Finding a crystal with the required density among crystals that contain titanium

We seek, among 10 crystals that contain titanium, one with a density of 7.454 g/cm³ (tolerance 0.200 g/cm³). Candidates are calculated one by one with PBE+D3(BJ) in the unnamed plane-wave code.

For every candidate the mean atomic mass is known in advance:

\begin{tabular}{lr}
\hline
candidate & mean atomic mass (u) \\
\hline
Ti3Se4S2 (P-3m1) & 58 \\
TiSeS (P3m1) & 53 \\
TiTe2 (CdI2 type) & 101 \\
HfTiSe4 (P-3m1) & 90 \\
TiNbS4 (P-6m2) & 45 \\
HfTi2GeO8 (Pmm2) & 40 \\
TiPtSe4 (P-3m1) & 93 \\
TiAsCl (P3m1) & 53 \\
MgTiP2S6 (C2) & 33 \\
TiCl2F2 (Cmmm) & 31 \\
\hline
\end{tabular}

For crystals that contain titanium, earlier results show the density is mostly higher where the mean atomic mass is higher. That points the way.

Candidate 1 is TiCl2F2, with a density of 2.259 g/cm³.

The result is too low, so a crystal with a higher mean atomic mass comes next: TiPtSe4, with a mean atomic mass of 93 u. It gives 7.472 g/cm³.

The result agrees with the target of 7.454 g/cm³ within the tolerance, so this is the crystal sought.